Screening crystals that contain sodium by effective electron mass

We search 14 crystals that contain sodium for an effective electron mass of 0.12 mₑ within 0.01 mₑ, calculating each candidate separately with PBE in VASP.

Earlier calculations supply these values of the minimum direct gap for the candidates:

```
candidate              minimum direct gap (eV)
Na3TaH6O7 (R3)                           4.644
NaBiSeS (I4_1md)                         0.877
Na2PbO2 (C2/c)                           1.991
K2Na3Ag3Se4 (Cm)                         0.978
Na2WO4 (spinel)                          4.924
NaGaSe2 (I4/mcm)                         1.693
NaLaHf2S6 (Amm2)                         1.413
Na3Ta2NbO9 (P-3m1)                       2.218
NaBeAs (half-Heusler)                    1.731
NaScSn2O6 (I-42m)                        1.558
Na3AsH6O7 (R3)                           4.002
Na4SiCO6 (C2)                            2.850
KNa2S3 (Amm2)                            1.646
K5NaTe3 (P-62m)                          1.121
```

In earlier results, crystals that contain sodium whose minimum direct gap is larger mostly show an effective electron mass that is larger. The choice of candidates relies on this. The first candidate is NaGaSe2, with an effective electron mass of 0.35 mₑ. That is too high, so the next candidate has a smaller minimum direct gap: NaBiSeS, at 0.877 eV. It gives 0.12 mₑ. This crystal reaches the target of 0.12 mₑ within the tolerance, and the search stops.